Which strain along [001] under uniaxial stress gives La3Al3N2O6 (Cm) a band gap of 2.624 eV? We accept results within 0.004 eV. The calculations use SIESTA 5.4.2 with revPBE. The crystal structures were relaxed beforehand with PBEsol. The choice is limited to -2.4, -1.2, 0, +1.2 and +2.4 %. A run at a setting in between is not possible.

We begin with 0 % and obtain 2.607 eV. We are below the target. To find the direction, we also run at +2.4 %. This gives 2.555 eV. A linear estimate puts the target at about -0.8 %. We choose the nearest setting, -1.2 %. The run gives 2.627 eV. This meets the target. The search is over after three runs.